The target is a density of 2.30 g/cm³, with a tolerance of 0.20 g/cm³. We compute candidates from 11 crystals of two elements one after the other, using PBE in the unnamed plane-wave code. The candidates and their known mean atomic mass are:

```
candidate         mean atomic mass (u)
BAs2 (P6/mmm)                    53.55
NbCu (rock salt)                 78.23
CCl2 (P-3m1)                     27.64
Si3Ge (Pmmm)                     39.22
LiSe4 (P4/mmm)                   64.56
NbTe (rock salt)                110.25
HfCl5 (R-3m)                     59.29
Fe2O3 (corundum)                 31.94
NiSb (CsCl type)                 90.23
WSe (NiAs type)                 131.41
KF (rock salt)                   29.05
```

Earlier results indicate that, among crystals of two elements, the density is mostly higher when the mean atomic mass is higher. We let this guide the search.

Candidate one is Si3Ge, which yields 4.05 g/cm³. Since the result is too high, we go to a lower mean atomic mass: CCl2, at 27.64 u, gives 2.19 g/cm³. With its value inside the tolerance around the target of 2.30 g/cm³, this crystal completes the search after two runs.